Target: a band gap of 5.84 eV, within 0.30 eV. Candidates: 13 crystals of space group R-3. Method: G0W0@PBEsol in VASP 6.6.1, one candidate per run. Before these calculations, all structures had been relaxed with PBE. The table lists the mean atomic mass of each candidate, which is already known.

| candidate | mean atomic mass (u) |
|---|---|
| Al2O3 | 20.39 |
| LiBiO3 | 52.78 |
| LiNbO3 | 29.57 |
| LiTaO3 | 47.18 |
| Li2WGeO6 | 36.63 |
| LiPF6 | 18.99 |
| HfWH2O6 | 46.03 |
| MgSiO3 | 20.08 |
| HfMoH2O6 | 37.24 |
| La2TeO6 | 55.71 |
| La2MoO6 | 52.20 |
| HfTeH2O6 | 40.41 |
| AlGaF6 | 26.34 |

Earlier results for crystals of space group R-3 show that a higher mean atomic mass mostly goes with a smaller band gap. This guides the choice. A first calculation, for HfMoH2O6, gives 2.48 eV. Since the value is too low, we try Al2O3. Its mean atomic mass of 20.39 u is lower. The result is 8.32 eV. Linear estimate: a mean atomic mass of about 27.55 u. Nearest remaining candidate: AlGaF6, at 26.34 u. Result: 10.21 eV. Against expectation, AlGaF6 moved the result away from the target. Mean atomic mass is only part of the picture. The search continues. Since the value is too high, we try Li2WGeO6. Its mean atomic mass of 36.63 u is higher. The result is 4.08 eV. A linear estimate from the last two results points to a mean atomic mass near 33.68 u. The closest remaining candidate is LiNbO3 (29.57 u). Its result is 5.78 eV. LiNbO3 gives 5.78 eV and so meets the target of 5.84 eV after five runs.